The net spin moment per atom is calculated with r2SCAN in GPAW for one candidate at a time, until one of 12 crystals that contain iron gives 1.07 μB within 0.04 μB. Prior to these calculations, the structures had been relaxed with PBE. For each candidate, the density of states near the Fermi level from previous calculations is shown in the table below.

\begin{tabular}{lrr}
\hline
candidate & structure & DOS within 0.2 eV of the Fermi level (states/eV per atom) \\
\hline
ZrFe2 & cubic Laves & 0.6 \\
CrFe2Ni & P4mm & 0.7 \\
FeSe & wurtzite & 0.9 \\
Fe2Sb & P4/nmm & 0.4 \\
AlFe3C & Pm-3m & 0.7 \\
AlFeAsN & P3m1 & 0.5 \\
MnFeCo2 & Cmm2 & 0.7 \\
FeCo7 & Pmm2 & 0.9 \\
FePt & P4/mmm & 0.6 \\
Fe2CoNi & P4/mmm & 0.9 \\
AlFeNi2 & P4/mmm & 0.6 \\
FePd & CsCl type & 1.1 \\
\hline
\end{tabular}

For crystals that contain iron, earlier calculations indicate that the net spin moment per atom is mostly larger where the density of states near the Fermi level is higher. Candidates are selected with this in mind.

The first candidate is CrFe2Ni, with a net spin moment per atom of 1.36 μB. Since the value is too high, ZrFe2 is calculated next for its lower density of states near the Fermi level of 0.6 states/eV per atom. The result is 1.16 μB. Too high. A lower density of states near the Fermi level is chosen next, that of AlFeAsN (0.5 states/eV per atom), which yields 1.08 μB. The crystal sought is thus identified after three runs.